For Ni3Mo2P (P6_3/mmc), the biaxial strain in the (10-10) plane is varied until the volume per atom reaches 11.39 Å³ within 0.02 Å³. All runs use PBEsol in Quantum ESPRESSO. Only the settings -2.25, -1.5, -0.75 and 0 % are supported for runs.

The initial run is made at 0 % and gives 11.65 Å³. The current value is too high. Since stretching a crystal usually gives it more volume, the next run uses -0.75 %, which gives 11.55 Å³. The last two runs define a straight line that meets the target at about -1.95 %. The nearest possible setting, -2.25 %, yields 11.35 Å³. The target lies between the results at -2.25 % and -0.75 %, so the next run is at -1.5 %, between them. It gives 11.45 Å³. Between -2.25 % and -1.5 % the result passes the target of 11.39 Å³, but both values stay outside the tolerance and no further setting is available. The best result is 11.35 Å³, at -2.25 %. A straight line through the two results reaches the target at about -1.95 %.